At which share of Hf replaced by Zr does Hf (hcp) attain a mean nearest-neighbour distance of 3.1417 Å, to within 0.0010 Å? This was determined from PBE calculations performed with VASP. Calculations are available only at the following settings: 0, 25, 50, 75 and 100 %.

The search started at 0 % with a result of 3.1322 Å. A value below the target at the limiting setting restricted the search to the settings on the opposite side. Accordingly, 50 % was chosen for the second run, and it gave 3.1422 Å. This agrees with the target of 3.1417 Å within the tolerance, and the search ends after two runs. Interpolated between the runs, exactly 3.1417 Å would be attained at roughly 47.5 %.